Calculations with PET-OMat-S, run in UPET 0.3.1, were set up to find the share of In replaced by Ga at which the lattice parameter c of In2O3 (R-3c) reached 14.734 Å, give or take 0.060 Å. Only a fixed set of settings was available for the simulations: 0, 25, 50, 75 and 100 %.

The search began at 50 %, which gave 14.042 Å. Since the result fell short and a single run said nothing about the direction, 25 % was tried next. It gave 14.447 Å.

Fitting a straight line to the last two runs gave an estimate of about 7 %. The closest available setting was 0 %, and it yielded 14.775 Å. With that, the target of 14.734 Å was met, and the search stopped.

The following table gathers the runs described so far, from first to last.

| share replaced (%) | c (Å) |
|---|---|
| 50 | 14.042 |
| 25 | 14.447 |
| 0 | 14.775 |